The objective was a volume per atom of 38.362 Å³, within 0.700 Å³, from one of 11 crystals of four elements. Candidates were calculated one after another in VASP 6.6.1 with PBEsol.

The table below gives the known mean atomic mass for every candidate.

```json
[
  {"candidate": "TiNbVSi6 (P2)", "mean atomic mass (u)": 40.0},
  {"candidate": "CaCu2GeTe4 (I-4)", "mean atomic mass (u)": 93.8},
  {"candidate": "NaZnHBr2 (Pmmm)", "mean atomic mass (u)": 49.8},
  {"candidate": "ZrSi5Ge3C3 (Pm)", "mean atomic mass (u)": 40.5},
  {"candidate": "Li2NbOsO6 (R-3)", "mean atomic mass (u)": 39.3},
  {"candidate": "Al3Ga2InSb6 (Cm)", "mean atomic mass (u)": 88.8},
  {"candidate": "HgPb2Te2S (P3m1)", "mean atomic mass (u)": 150.4},
  {"candidate": "SrCa3Zn2N4 (Amm2)", "mean atomic mass (u)": 39.5},
  {"candidate": "Cu7Ag4AuSn4 (P-43m)", "mean atomic mass (u)": 96.8},
  {"candidate": "ZrHfCN (P4/mmm)", "mean atomic mass (u)": 73.9},
  {"candidate": "Ga5SbAs3P (R3m)", "mean atomic mass (u)": 72.6}
]
```

Earlier results for crystals of four elements showed that those with a higher mean atomic mass mostly had a larger volume per atom. This trend was used to choose the next candidate.

A first calculation for NaZnHBr2 returned 19.410 Å³.

To bring the value up, a higher mean atomic mass was needed. HgPb2Te2S, at 150.4 u, was calculated and returned 38.023 Å³.

This crystal fulfilled the target, 38.362 Å³, and the search ended after two runs.